**A target minimum direct gap among crystals that contain nitrogen**

This search covers 10 crystals that contain nitrogen. The goal is a minimum direct gap of 2.252 eV, within 0.300 eV. Each candidate is calculated in turn with LDA in PySCF. The structures used here come from an earlier relaxation with r2SCAN+rVV10. The table below gives the known mean atomic mass of every candidate.

| candidate | mean atomic mass (u) |
|---|---|
| BN (wurtzite) | 12.41 |
| BN (P-6m2) | 12.41 |
| BN (Fmm2) | 12.41 |
| InBN2 (P-62m) | 38.41 |
| BN (R3m) | 12.41 |
| BN (zinc blende) | 12.41 |
| Al2B2PN3 (P-6m2) | 18.57 |
| GaBN2 (P3m1) | 27.14 |
| GaBN2 (P-62m) | 27.14 |
| AlBN2 (P-6m2) | 16.45 |

Candidates are chosen with one trend in mind. In earlier results for crystals that contain nitrogen, those with a higher mean atomic mass mostly show a smaller minimum direct gap.

Candidate one is BN (wurtzite). Its calculated minimum direct gap is 8.230 eV. The last result is too high. A higher mean atomic mass should help, so GaBN2 (P3m1) (27.14 u) is calculated. It gives 1.006 eV. The result is below the target. The next candidate should have a lower mean atomic mass. That is Al2B2PN3, at 18.57 u, which gives 0.326 eV. The result for Al2B2PN3 moved away from the target, against the rule of thumb. So the mean atomic mass is not all that counts. The search goes on. Since the value is below the target, the search moves to a crystal with a lower mean atomic mass, namely AlBN2 (16.45 u), which gives 2.340 eV. This crystal is the one that was searched for.